Using PBE+D3(BJ) in GPAW, the biaxial strain in the (0001) plane was adjusted from run to run to bring the strain normal to the plane of CdH2O2 (P-3m1) to 0.8 %, within 0.1 %. The available settings are limited to -1, -0.5, +0.5 and +1 %.

At +0.5 %, the starting point, the result is -0.4 %.

The current value is too low, and a crystal that is stretched in a plane usually gets thinner across it. The search therefore continued with -1 %, which produced 0.8 %. This meets the target within the tolerance, and the search finished after two runs.